### Searching crystals of space group I4mm for a target maximum zone-centre phonon frequency without LO shift

Using MACE-MPA-0 in MACE 0.3.16, the maximum zone-centre phonon frequency without LO shift is calculated candidate by candidate until one of the 11 crystals of space group I4mm comes within 10.0 cm⁻¹ of 443.3 cm⁻¹. For each candidate, the mean nearest-neighbour distance is already known from earlier calculations:

```json
[
  {"candidate": "BaSrIrO4", "mean nearest-neighbour distance (Å)": 2.19},
  {"candidate": "BaNi2AsP", "mean nearest-neighbour distance (Å)": 2.49},
  {"candidate": "BaGaNi2Si", "mean nearest-neighbour distance (Å)": 2.54},
  {"candidate": "BaCaIrO4", "mean nearest-neighbour distance (Å)": 2.16},
  {"candidate": "YZnPt", "mean nearest-neighbour distance (Å)": 2.87},
  {"candidate": "BaMgIrO4", "mean nearest-neighbour distance (Å)": 2.08},
  {"candidate": "NaLi2CuO2", "mean nearest-neighbour distance (Å)": 1.95},
  {"candidate": "BaPb3O4", "mean nearest-neighbour distance (Å)": 2.37},
  {"candidate": "Ba3VRhO7", "mean nearest-neighbour distance (Å)": 2.18},
  {"candidate": "HfTi2N2O", "mean nearest-neighbour distance (Å)": 2.13},
  {"candidate": "SrTaZnO4", "mean nearest-neighbour distance (Å)": 2.04}
]
```

Guided by earlier results for crystals of space group I4mm, the search assumes that a larger mean nearest-neighbour distance mostly means a lower maximum zone-centre phonon frequency without LO shift.

1. The search begins with YZnPt, which gives 199.5 cm⁻¹.
2. That is too low, so a crystal with a smaller mean nearest-neighbour distance comes next: BaNi2AsP, with 2.49 Å. It gives 283.3 cm⁻¹.
3. The result falls short of the target. Moving to a smaller mean nearest-neighbour distance, the next candidate is BaSrIrO4 (2.19 Å), which gives 555.1 cm⁻¹.
4. A linear estimate from the last two results gives a mean nearest-neighbour distance of about 2.31 Å. With 2.37 Å, BaPb3O4 is the closest of the remaining crystals, and it yields 449.9 cm⁻¹.

This is the crystal that was looked for, so the search ends here.